To find which of 10 crystals that contain selenium had a band gap of 1.43 eV (tolerance 0.05 eV), I calculated the band gap candidate by candidate using GPAW 26.7.0 with r2SCAN. Earlier calculations had given the formation energy for every candidate, listed below.

```
candidate       structure  formation energy (eV/atom)
WSe3               P4/ncc                      -0.174
Cd6TeSeS4            P3m1                      -0.740
GeSe            rock salt                      -0.145
SrGeTeSe6            P312                      -0.375
PtPbTeSe           P4/mmm                      -0.164
Al2GaCd3As3Se3         Cm                      -0.642
Sn2Pb3Se3S2            Cm                      -0.565
Rb2Pt3Se2S2          Cmmm                      -0.835
Cu4As2Se            P-6m2                       0.229
ZrSe2              Pca2_1                      -1.441
```

I relied on a trend seen in earlier results for crystals that contain selenium: a higher formation energy mostly came with a smaller band gap.

My first pick was Cu4As2Se, with a result of 0.00 eV. The result was below the target, so the next candidate needed a lower formation energy. I chose Rb2Pt3Se2S2 (-0.835 eV/atom), which gave 1.42 eV. The result was within the tolerance, so the search among the crystals ended here after two runs.